Among 10 crystals that contain carbon, one with a formation energy within 0.04 eV/atom of -0.73 eV/atom is sought. Calculations with PBE in CP2K are run for one candidate at a time. For each candidate, the volume per atom is already known from earlier calculations:

```
candidate          volume per atom (Å³)
Ta3Nb2C5 (I4/mmm)                 11.20
Nb3C2N (P6_322)                   11.16
ZrHfC2 (P4/mmm)                   12.83
ReMoTe2C2 (P2/m)                  17.99
VGaC2 (R3m)                       12.23
Ge9C (Imm2)                       21.37
Nb3Mo2C2N3 (Amm2)                 10.76
HfSi4C5 (I-4m2)                   11.51
TiTaC2 (R3m)                      13.62
ZrSi3Ge2C2 (Cm)                   15.16
```

For crystals that contain carbon, earlier results suggest that the formation energy is mostly higher where the volume per atom is larger. Candidates are chosen with this in mind. First in line is TiTaC2, with a formation energy of -0.24 eV/atom. Too high. The search turns to Nb3Mo2C2N3, whose volume per atom of 10.76 Å³ is smaller, and finds -0.74 eV/atom. That makes it the crystal sought, and the search stops after two runs.